Here the biaxial strain in the (11-20) plane is varied until the volume per atom of AlGaO3 (R3m) lies within 0.020 Å³ of 9.807 Å³. Every run uses PBE and the program CP2K 2026.2. It should be borne in mind that the computations are limited to -1.6, -0.8, 0, +0.8 and +1.6 %.

A first calculation at 0 % yields 9.891 Å³. It is known that stretching a crystal usually gives it more volume. With the present result too high, that points us towards -0.8 %, and the calculation there gives 9.800 Å³. This meets the target of 9.807 Å³ within the tolerance, and the search ends after two runs.